The question is which of 12 crystals that contain germanium has a density of 7.73 g/cm³, within 0.10 g/cm³. The density is calculated with PET-MAD-S 1.6 in UPET, one candidate after the other.

Each candidate's mean atomic mass is already known. It is listed below.

| candidate | structure | mean atomic mass (u) |
|---|---|---|
| ScAgGe | P-62m | 75.2 |
| Hf2NiPtGe2 | P-4m2 | 126.0 |
| Si5Ge3 | P3m1 | 44.8 |
| V2W2Si5Ge3 | Pm | 69.0 |
| GeSn2Se3 | P-3m1 | 91.2 |
| HfTiGe2O8 | I-4 | 41.6 |
| ScGe2SbTe2 | P4mm | 94.5 |
| HfSi4GeN8 | Pm | 34.0 |
| Si4Ge6SnPb | Pmm2 | 72.8 |
| Ti2WGe6 | C222 | 79.5 |
| TlGeN2 | P6_3/mmc | 76.3 |
| Ti2SiGe | C2/m | 49.1 |

In earlier results for crystals that contain germanium, the mean atomic mass and the density mostly rise together. A higher mean atomic mass points to a higher density. This guides the search.

First candidate: Hf2NiPtGe2. Result: 11.73 g/cm³. Too high. We pick a candidate with a lower mean atomic mass, TlGeN2 (76.3 u). The result is 7.79 g/cm³. This is the one that was looked for. The search stops after two runs.